Among 15 crystals that contain germanium, we look for one whose effective electron mass is 0.400 mₑ, allowing 0.030 mₑ. Each candidate's effective electron mass is calculated in turn using r2SCAN in VASP. Earlier calculations provide the minimum direct gap for each of the candidates, which we collect in the table below.

| candidate | structure | minimum direct gap (eV) |
|---|---|---|
| BaSrZrGeO6 | F-43m | 4.70 |
| SrGe2PbO6 | Fm-3m | 0.70 |
| ZrHfTiGeO8 | I-4 | 3.94 |
| La3GeN3O2 | Fmm2 | 2.40 |
| Ge2O3 | P2_1/c | 2.28 |
| ScGe4Bi3Te10 | Pm | 0.53 |
| GeC | zinc blende | 3.69 |
| Si3GeO8 | P1 | 5.81 |
| Zn2SiGeP4 | Pc | 1.64 |
| Si3GeO8 | P312 | 5.39 |
| Si6GeC5 | P31m | 1.86 |
| Ba2CdGe2O7 | P-42_1m | 3.60 |
| ZrGeO4 | Cmmm | 1.93 |
| HgGeH2O4 | Pmc2_1 | 0.82 |
| Si3GeO8 | P3m1 | 5.48 |

Earlier results for crystals that contain germanium show that those with a larger minimum direct gap mostly have a larger effective electron mass, and we use this to guide the choice of the next candidate.

The first candidate is Ge2O3, whose effective electron mass comes out at 0.879 mₑ.

Since the result is above the target, we turn to a crystal with a smaller minimum direct gap, namely HgGeH2O4 (0.82 eV). It gives 0.253 mₑ.

As this falls short, the next choice is Si6GeC5, whose minimum direct gap of 1.86 eV is larger, and its result is 0.338 mₑ.

Since the result is below the target, we turn to a crystal with a larger minimum direct gap, namely ZrGeO4 (1.93 eV). It gives 0.398 mₑ.

We have therefore found the crystal in question and can stop here.